Choosing the biaxial strain in the (001) plane for a wanted mean nearest-neighbour distance of CdAs2 (I4_122)

Target: a mean nearest-neighbour distance of 2.531 Å for CdAs2 (I4_122), within 0.001 Å. The biaxial strain in the (001) plane is varied in PBEsol runs with VASP. The only available settings are -1, 0, +1 and +2 %.

First run at 0 %: 2.533 Å.

The value so far is too high. Since stretching a crystal usually moves its atoms apart, the next run uses -1 %, which gives 2.530 Å.

This meets the target of 2.531 Å within tolerance, and no further runs are needed.